Using PBE in the unnamed plane-wave code, we search for the uniaxial strain along x at which the volume per atom of Ni (fcc) equals 10.77 Å³ to within 0.01 Å³. Here the choice is limited: a run can be performed at -1.29, 0, +1.05 and +1.19 %, and at no other setting.

The first run, at 0 %, gives 10.91 Å³.

So far the result is too high. Physics tells us that stretching a crystal usually gives it more volume, and following that hint we move to −1.29 %, where the value comes out at 10.77 Å³. That falls within the tolerance, so no further runs are needed, and the search is complete after two runs.